GeSn2Se6 (single layer): matching a target density of states near the Fermi level through the share of Se replaced by Te

We searched for the share of Se replaced by Te at which GeSn2Se6 (single layer) had a density of states near the Fermi level of 0.544 states/eV per atom, allowing a deviation of 0.020 states/eV per atom. All runs used LDA in CP2K. We could only run calculations at 16.7, 66.7, 83.3 and 100 %, so we limited the search to these settings.

Our first run was at 83.3 %. It gave 0.489 states/eV per atom. That was too low. To learn which way the value changed, we ran a second calculation at 66.7 %, which gave 0.429 states/eV per atom. We drew a straight line through the last two results. It crossed the target at about 99 %, so we ran the nearest available setting, 100 %, and got 0.534 states/eV per atom. This was within the tolerance, so the search stopped here.